## Search over strain along [111] under uniaxial stress for a target volume per atom in CaF2 (fluorite)

At which strain along [111] under uniaxial stress does the volume per atom of CaF2 (fluorite) come to 13.644 Å³, within 0.005 Å³? The question was answered with HSE06 calculations carried out in VASP. Runs are available at -1, -0.5, 0, +0.5 and +1 % and at no other settings, which means the setting in question can only be one of these.

Starting at +0.5 %, the calculation gives 13.716 Å³. It is known that stretching a crystal usually gives it more volume. With the current value too high, this pointed the search toward -0.5 %, and the run there gave 13.669 Å³.

A linear estimate from the last two results places the target near -1.03 %. The closest setting available is -1 %, where the value is 13.645 Å³. This satisfies the tolerance, and the search is complete.

For reference, the runs discussed so far are listed below in chronological order.

```
strain (%)  volume per atom (Å³)
0.5                       13.716
-0.5                      13.669
-1                        13.645
```